A search among crystals of space group Cc that contain antimony for a prescribed minimum direct gap

Among 10 crystals of space group Cc that contain antimony, a crystal is sought whose minimum direct gap equals 0.791 eV to within 0.020 eV. Candidates are calculated one after the other with PBEsol in VASP 6.6.1.

The following table lists the mean nearest-neighbour distance of the candidates, taken from earlier calculations.

```
candidate  mean nearest-neighbour distance (Å)
AlIn2Sb3                                  2.72
GaB2Sb3                                   2.33
Al2GaSb3                                  2.66
InSbSe3                                   2.61
AlGaSbN3                                  1.90
ScSbSe3                                   2.72
BiSbS3                                    2.56
YSbSe3                                    2.69
Al3GaSb4                                  2.66
BiSbSe3                                   2.72
```

In earlier results for crystals of space group Cc that contain antimony, the mean nearest-neighbour distance and the minimum direct gap mostly move in opposite directions: a larger mean nearest-neighbour distance goes with a smaller minimum direct gap. This is used to select candidates. For AlIn2Sb3, the first candidate, the calculated minimum direct gap is 0.229 eV. As the value falls short of the target, the next candidate is chosen with a smaller mean nearest-neighbour distance. This is GaB2Sb3 (2.33 Å), which yields 0.787 eV. Having reached the target after two runs, the search ends with this crystal.